Finding a target longitudinal speed of sound among crystals with the cubic perovskite structure

Among 12 crystals with the cubic perovskite structure, we want one whose longitudinal speed of sound is 6.64 km/s, within 0.20 km/s. The longitudinal speed of sound comes from PBE calculations in VASP, one crystal at a time.

Here is the mean nearest-neighbour distance for each candidate, taken from earlier calculations.

| candidate | mean nearest-neighbour distance (Å) |
|---|---|
| YFeO3 | 2.0443 |
| CsTlBr3 | 3.1806 |
| CsPbCl3 | 3.0948 |
| CsBaI3 | 3.6747 |
| BaTaO3 | 2.2357 |
| RbHgBr3 | 3.0577 |
| NaMnF3 | 2.2690 |
| CsMnF3 | 2.3744 |
| CaTaO3 | 2.1795 |
| KPbCl3 | 3.0809 |
| SrPbO3 | 2.3226 |
| RbHgCl3 | 2.9034 |

Among crystals with the cubic perovskite structure, the longitudinal speed of sound is mostly lower where the mean nearest-neighbour distance is larger. This is known from earlier results. We choose candidates with it in mind.

1. We start with CsTlBr3. Its longitudinal speed of sound comes out as 2.35 km/s.
2. The value is below the target. So the next crystal should have a smaller mean nearest-neighbour distance. YFeO3 has 2.0443 Å, and it gives 6.53 km/s.

This is the crystal we were looking for.